At which pressure does the density of TiSnPb2O6 (P4mm) come to 8.9 g/cm³, within 0.1 g/cm³? Calculations with LAK in VASP answer the question. The data set contains runs at 0, 3, 6 and 12 GPa only.

The first run, at 6 GPa, gives 8.7 g/cm³. The value so far is too low. Since pressure raises the density, the search moves to 12 GPa, which gives 8.9 g/cm³. The result is close enough to the target, and no further run is needed.